Among 12 crystals that contain tungsten, one with a phonon-limited resistivity at 300 K of 33.6 μΩ cm (tolerance 1.0 μΩ cm) is sought. Candidates are calculated one by one using PBEsol in the unnamed plane-wave code. Table of Drude plasma energies for all candidates, taken from earlier calculations:

```
candidate           Drude plasma energy (eV)
VWSi2Ge2 (P4/mmm)                       3.29
WSiGe (P4/nmm)                          2.78
VWN2 (Imm2)                             5.22
ZrW2 (cubic Laves)                      4.68
VWN2 (P-6m2)                            5.42
TaWMo (I4mm)                            7.01
W2Mo (CdI2 type)                        7.93
WP (WC type)                            6.03
TiW2N3 (P-6m2)                          4.23
TaW2CN2 (Amm2)                          4.27
NbW2CN2 (P-6m2)                         4.61
TiWC (I-4m2)                            3.19
```

Among crystals that contain tungsten, a higher Drude plasma energy has mostly gone with a lower phonon-limited resistivity at 300 K in earlier results, and the search uses this to choose the next candidate.

TaW2CN2 is calculated first and gives 31.2 μΩ cm. Below target. The next candidate, TiW2N3, has a lower Drude plasma energy of 4.23 eV and returns 33.1 μΩ cm. This crystal meets the target, and no further candidates need to be checked.